# Searching crystals of space group Cm that contain carbon for a wanted longitudinal speed of sound

From 12 crystals of space group Cm that contain carbon, find one with a longitudinal speed of sound of 6.8 km/s, to within 0.2 km/s. Candidates are calculated singly with PBEsol in the unnamed code. Given data: the volume per atom of every candidate, taken from earlier calculations.

```
candidate,volume per atom (Å³)
CuAg2Se3C3N3,22.52
NbW2CN2,10.31
TaW2CN2,10.31
Si8SnC3,15.49
Si7Ge4C,18.91
La4C4SO3,18.45
Si2C,13.32
CuAg2SeC3S2N3,20.71
CuAg2Se2C3SN3,21.47
SiGe6Sn4C,23.79
Si4GeSn2C5,13.56
Si8Sn3C,21.01
```

Among crystals of space group Cm that contain carbon, a larger volume per atom has mostly gone with a lower longitudinal speed of sound in earlier results, so the search uses this as a guide.

Candidate one, SiGe6Sn4C, has a longitudinal speed of sound of 4.5 km/s.

To bring the value up, Si7Ge4C is taken next, since its volume per atom is smaller (18.91 Å³). The result is 6.8 km/s.

The search therefore ends here, after two runs, with the crystal that reaches 6.8 km/s.